# Biaxial strain in the (0001) plane as a control on the volume per atom of CoRh (WC type)

This search targets a volume per atom of 12.450 Å³, within 0.030 Å³, for CoRh (WC type). The variable is the biaxial strain in the (0001) plane, and PBEsol calculations in VASP 6.6.1 supply each value. Runs are available at 0, +1, +2 and +3 % and at no other settings.

A first run at 0 % returns 12.273 Å³. The value so far is too low. Since stretching a crystal usually gives it more volume, the search moves to +1 %, which gives 12.446 Å³. The value now falls within the tolerance, which ends the search after two runs.